For SiO2 (P6_3/mmc), the share of Si replaced by Ti is adjusted until the calculated band gap lies within 0.02 eV of 3.39 eV. All runs use PBEsol in Quantum ESPRESSO. Calculations are available only at the following settings: 0, 25, 50, 75 and 100 %.

A first calculation at 50 % returns 4.12 eV. Too high. With one point the direction is undetermined, so the next run is at 100 %: 3.34 eV. Since the target is bracketed by the runs at 50 % and 100 %, an intermediate setting, 75 %, is tried next. It gives 3.39 eV. The tolerance is met, and no further runs are needed. The search took three runs.